### Adjusting biaxial strain in the (001) plane to reach a chosen mean nearest-neighbour distance for Ta5NbN6 (Imm2)

This search looks for the biaxial strain in the (001) plane giving Ta5NbN6 (Imm2) a mean nearest-neighbour distance of 2.100 Å, with a tolerance of 0.001 Å. Each run is a PET-OMat-S calculation in UPET 0.3.1. Runs can only be done at -0.8, 0, +0.8 and +1.6 %. Nothing in between is available.

First run at +0.8 %: 2.103 Å.

−0.8 % was chosen next because stretching a crystal usually moves its atoms apart and the last value was too high. It comes out at 2.095 Å.

By a linear estimate the target sits at about +0.20 %, so the next run is at the nearest available setting, 0 %. Result: 2.101 Å.

This meets the target of 2.100 Å to within the tolerance, and the search ends.